## Mean nearest-neighbour distance among crystals that contain niobium

Among 11 crystals that contain niobium, the one sought has a mean nearest-neighbour distance of 2.80 Å, allowing 0.03 Å. Its mean nearest-neighbour distance is obtained candidate by candidate with r2SCAN in VASP. Each candidate's mean atomic mass, known beforehand, is given in the following table.

| candidate | structure | mean atomic mass (u) |
|---|---|---|
| YNbO4 | I-4m2 | 40.97 |
| TaNbAl2O8 | Immm | 37.98 |
| HfNbW4C6 | P3m1 | 89.90 |
| NbMo3 | P4/mmm | 95.19 |
| NbMoSi2Ge2 | Pm | 65.05 |
| Li2NbSe2 | P-4m2 | 52.95 |
| TaNbIr2 | P4/mmm | 164.57 |
| TaNbIn2O8 | P2 | 52.62 |
| NbAl3Mo4 | P4/mmm | 69.71 |
| NbWSi4 | C2/m | 64.85 |
| K2NaTaNb2O9 | Pm | 40.80 |

The choice is guided by earlier results for crystals that contain niobium: those with a higher mean atomic mass mostly have a larger mean nearest-neighbour distance.

1. The first candidate is TaNbAl2O8, with a mean nearest-neighbour distance of 1.94 Å.
2. With the result too low, NbMo3 is chosen for its higher mean atomic mass of 95.19 u. It returns 2.75 Å.
3. Since the result falls short of the target, TaNbIr2 follows, its mean atomic mass being higher at 164.57 u. The result is 2.79 Å.

The search ends here, since this crystal meets the target of 2.80 Å.